## Matching a target band gap in WMo3Te6Se2 (P3m1) by varying the strain along [0001] under uniaxial stress

We want to find the strain along [0001] under uniaxial stress at which WMo3Te6Se2 (P3m1) has a band gap of 0.697 eV, allowing a tolerance of 0.006 eV. The calculations use HSE06@PBE in GPAW 26.7.0. The geometries were taken from an earlier relaxation with rVV10. The available settings for this search are -1.5, -0.75, 0, +0.75 and +1.5 %, so the answer has to be taken from these alone.

The first run, at 0 %, gives 0.732 eV.

The first value is too high. A run at +0.75 % is needed to establish the direction, and it gives 0.754 eV.

Drawing a straight line through the two most recent points gives roughly -1.19 % for the target. The closest setting we can use is -1.5 %, and it yields 0.668 eV.

From a straight line through the latest two values, the target falls at roughly -0.74 %. Running the nearest setting, -0.75 %, gives 0.697 eV.

The result is close enough to the target of 0.697 eV, and the search stops after four runs.